Searching crystals that contain oxygen for a chosen effective hole mass

We look for a crystal among 13 crystals that contain oxygen whose effective hole mass is 1.81 mₑ, within 0.08 mₑ. The effective hole mass is calculated with r2SCAN+D3(BJ), using VASP 6.6.1, for one candidate after the other. From earlier calculations, the candidates have the following values of band gap.

| candidate | band gap (eV) |
|---|---|
| Ge2H2O3 (R-3) | 4.9 |
| GeSnO3 (C2/m) | 0.8 |
| Ag2Bi2SO3 (Imm2) | 0.5 |
| Mg2SO4 (P2/c) | 1.0 |
| TeO2 (P4_12_12) | 3.4 |
| Cu2SO4 (P2/c) | 1.1 |
| ZnCdH4O4 (P2/m) | 2.6 |
| NbCl3O (P4_2/mnm) | 2.8 |
| Sn2O3 (C2/m) | 1.6 |
| MgH2O2 (P-3m1) | 5.4 |
| MgZn2CdO4 (Amm2) | 1.2 |
| SnO (Pmn2_1) | 1.7 |
| K3NaSe2O6 (P-3) | 4.8 |

Earlier results for crystals that contain oxygen show that those with a larger band gap mostly have a larger effective hole mass. We use this to guide the choice of the next candidate.

The search starts with GeSnO3, which gives 0.41 mₑ.

Since the result is below the target, we look for a larger band gap. TeO2, at 3.4 eV, gives 2.44 mₑ.

From a linear estimate, a band gap of about 2.6 eV should hit the target. Of the remaining crystals, ZnCdH4O4 is closest at 2.6 eV, and its result is 1.21 mₑ.

The linear estimate from the last two results is a band gap of about 3.0 eV. The closest remaining candidate is NbCl3O, with 2.8 eV, and it yields 1.87 mₑ.

Since this is close enough to 1.81 mₑ, we have found the crystal and stop here after four runs.